We look for a crystal among 12 crystals of three elements with a transverse speed of sound of 1.736 km/s, to within 0.100 km/s. Each run covers one candidate, with AM05 in SIESTA 5.4.2.

The mean nearest-neighbour distance of each candidate is known from earlier calculations:

<table>
<tr><th>candidate</th><th>mean nearest-neighbour distance (Å)</th></tr>
<tr><td>MgSn2Bi2 (R-3m)</td><td>3.07</td></tr>
<tr><td>BaTiO3 (R3m)</td><td>2.06</td></tr>
<tr><td>Pb2SeS (P4/mmm)</td><td>3.03</td></tr>
<tr><td>LiNbO3 (R3c)</td><td>1.93</td></tr>
<tr><td>MgCd2Se3 (P6_3mc)</td><td>2.63</td></tr>
<tr><td>Hg4Se3S (P3m1)</td><td>2.64</td></tr>
<tr><td>Cd3SeS2 (Imm2)</td><td>2.54</td></tr>
<tr><td>Cu3AgBr4 (P-43m)</td><td>2.49</td></tr>
<tr><td>Hg2SeS (P-4m2)</td><td>2.61</td></tr>
<tr><td>Ga2SbP (P-4m2)</td><td>2.48</td></tr>
<tr><td>GaB3P4 (P-43m)</td><td>2.05</td></tr>
<tr><td>AlInO3 (R3m)</td><td>1.95</td></tr>
</table>

The choice is guided by earlier results for crystals of three elements: there, a larger mean nearest-neighbour distance mostly means a lower transverse speed of sound. Run 1, Hg2SeS: 1.200 km/s. The result is below the target, so the next candidate has a smaller mean nearest-neighbour distance. Ga2SbP, at 2.48 Å, gives 2.817 km/s. A straight line through the last two results meets the target at a mean nearest-neighbour distance of about 2.57 Å, so we calculate Cd3SeS2, the nearest remaining at 2.54 Å, and get 1.817 km/s. This crystal is therefore the one looked for. Search complete after three runs.